Of 11 crystals of space group Cm that contain sulfur, I want the one whose band gap is 1.21 eV, within 0.04 eV. Calculations with HSEsol in VASP are done for one candidate at a time. These calculations start from structures relaxed earlier with PBE+D3(BJ).

The mean atomic mass of each candidate is already known and is listed below.

\begin{tabular}{lr}
\hline
candidate & mean atomic mass (u) \\
\hline
Sn4Se3S5 & 73 \\
GaIn3Se3S & 85 \\
Cd2SbPS6 & 57 \\
HfPtSe3S & 107 \\
BiSbS3 & 85 \\
W2Mo2SeS7 & 72 \\
Bi4Te3S3 & 131 \\
AlInS3 & 48 \\
Sn3Se4S2 & 82 \\
Sn2SeS3 & 69 \\
WMo2Se3S3 & 79 \\
\hline
\end{tabular}

Earlier results for crystals of space group Cm that contain sulfur show that those with a higher mean atomic mass mostly have a smaller band gap. This guides the choice of the next candidate.

I start with BiSbS3, which gives 0.74 eV. That is too low, so the next candidate should have a lower mean atomic mass: Cd2SbPS6, with 57 u. It gives 2.23 eV. That is too high, so the next candidate should have a higher mean atomic mass: Sn3Se4S2, with 82 u. It gives 1.20 eV. This is the crystal that was looked for, so the search ends here.